# ZrTiSi2 (Pmn2_1): the share of Si replaced by Ge required for a prescribed distance to the site's neighbours

For ZrTiSi2 (Pmn2_1), we searched for the share of Si replaced by Ge yielding a distance to the site's neighbours of 2.6667 Å within 0.0008 Å, with each run calculated at the PET-OMAD-S level in UPET. Runs can be carried out only at 0, 6.25, 12.5 and 25 %, with no intermediate settings.

Starting at 0 %, we obtain 2.6300 Å. With the first run placed at one end of the range of settings and its result too low, all remaining candidates lie on a single side. Among them, 12.5 % comes next, and it gives 2.6648 Å.

The last step went in the right direction but not far enough, so we continued further to 25 %, which gives 2.6669 Å. The value is within the tolerance, which ends the search.

Each of the runs mentioned above appears in the table below, which preserves the order of execution.

<table>
<tr><th>share replaced (%)</th><th>mean distance to neighbours (Å)</th></tr>
<tr><td>0</td><td>2.6300</td></tr>
<tr><td>12.5</td><td>2.6648</td></tr>
<tr><td>25</td><td>2.6669</td></tr>
</table>